We look for the biaxial strain in the (001) plane at which Al4Co2WMo (Pmm2) has a density of 7.573 g/cm³. A deviation of up to 0.007 g/cm³ is accepted. Each run is a PET-OMat-S calculation with UPET. The list of possible settings is fixed: -1, -0.5, 0, +0.5 and +1 %. Runs at other settings are not possible.

Starting point: 0 %. This gives 7.560 g/cm³. So far the result is too low. From physics, stretching a crystal usually lowers its density. The next setting is chosen on the side this points to. −1 % gives 7.631 g/cm³.

The results at −1 % and 0 % bracket the target. We try −0.5 %, which lies in between. The result is 7.593 g/cm³. None of the available settings hits the target of 7.573 g/cm³. It sits between the results for the adjacent settings −0.5 % and 0 %. Both are outside the tolerance. Of the two, 0 % is closer, with 7.560 g/cm³. Linear interpolation reaches the target at about −0.20 %.